The minimum direct gap of SrTe (rock salt) depends on the strain along [001] under uniaxial stress. We look for the setting that gives 2.95 eV, within 0.01 eV. Each run uses HSE06 in PySCF 2.15.1. Before these calculations we relax all structures with PBE. Our data set gives results at -2.4, -1.2, 0, +1.2 and +2.4 % only.

The search starts at 0 %, with a result of 3.07 eV. Too high. To find the direction we need a second point. At −2.4 % the result is 3.13 eV.

This moves away from the target. So the next run uses +1.2 %, in the opposite direction. It yields 3.01 eV. The linear estimate from the last two runs is about +3.0 %. The nearest setting we can use is +2.4 %. The result is 2.95 eV. This lies within the tolerance of the target, so the search ends.